## Finding a target mean nearest-neighbour distance among crystals with the zinc-blende structure

The goal here is to find, among 9 crystals with the zinc-blende structure, one with a mean nearest-neighbour distance of 2.40 Å, within 0.02 Å. Candidates were calculated one after another with rSCAN in GPAW.

The candidates are listed below together with their mean atomic mass, which was already available.

| candidate | mean atomic mass (u) |
|---|---|
| SiSn | 73.40 |
| SiGe | 50.36 |
| NiO | 37.35 |
| InAs | 94.87 |
| CdTe | 120.00 |
| ScN | 29.48 |
| CuBr | 71.72 |
| BAs | 42.87 |
| BeS | 20.54 |

The choice is guided by earlier results for crystals with the zinc-blende structure. In these, crystals with a higher mean atomic mass mostly also have a larger mean nearest-neighbour distance.

A first calculation for BeS yields a mean nearest-neighbour distance of 2.11 Å.

Too low, so we looked for a higher mean atomic mass. The choice is SiGe, whose mean atomic mass is 50.36 u, and the result is 2.40 Å.

This crystal meets the target of 2.40 Å and is the one we wanted. The search took two runs.